# MgCdW2O8 (P2): finding the strain along [001] under uniaxial stress that gives the wanted density

This page records a search for the strain along [001] under uniaxial stress that brings the density of MgCdW2O8 (P2) to 7.308 g/cm³ (tolerance 0.004 g/cm³), using r2SCAN in VASP. Runs are possible at 0, +1.2, +2.4 and +3.6 % and at no other settings.

I started at 0 %, which gives 7.395 g/cm³.
The result so far is too high. Since stretching a crystal usually lowers its density, I moved to +2.4 %, which gives 7.338 g/cm³.
From a linear estimate over the last two runs, the target should be near +3.7 %. The nearest setting I can use is +3.6 %: 7.308 g/cm³.
That is within the tolerance, so the search ends here.